Using r2SCAN in VASP 6.6.1, we search for the share of Na replaced by Li at which the band gap of NaCl (rock salt) equals 6.512 eV within 0.040 eV. At present, runs can be done only at 0, 25, 50 and 75 %.

At 75 %, the first run gives 6.887 eV.

Since the first run, at an extreme setting, came out too high, settings on only one side are left. Next: 25 %, giving 6.261 eV.

The last two runs, joined by a straight line, point to about 45 %. The nearest setting available is 50 %, which gives 6.500 eV.

The target, 6.512 eV, is met within tolerance. Search complete.